At which biaxial strain in the (001) plane does the minimum direct gap of Zr2HfTiO8 (I-4) reach 3.81 eV? A deviation of 0.01 eV is allowed. The runs use SCAN in VASP. Before these calculations, the structures were relaxed. The method for that step was r2SCAN. The settings at which a calculation may be performed are restricted to 0, +1, +2 and +3 %.

Start at +3 %. The result is 3.69 eV. An end setting was tried first, and the value was too low. The remaining settings all lie on one side of it. Next comes +1 %, which gives 3.90 eV.

Draw a straight line through the last two results. It meets the target near +1.9 %. The closest setting is +2 %, which gives 3.81 eV. This result is within the tolerance. In total the search used three runs.